**Biaxial strain in the (0001) plane required for a given mean nearest-neighbour distance of WMo3Se3S5 (P3m1)**

Calculations with MACE-MPA-0+D3(BJ) in MACE were used to establish at which biaxial strain in the (0001) plane the mean nearest-neighbour distance of WMo3Se3S5 (P3m1) comes to 2.4458 Å, with a tolerance of 0.0010 Å. Runs can be carried out at -1.6, -0.8, 0, +0.8 and +1.6 % and at no other settings.

At 0 %, the first calculation yielded 2.4405 Å.

It is known that stretching a crystal usually moves its atoms apart. Because the current value is too low, +0.8 % was chosen next, and it yielded 2.4456 Å. The target of 2.4458 Å is thereby met within the tolerance, and the search was stopped.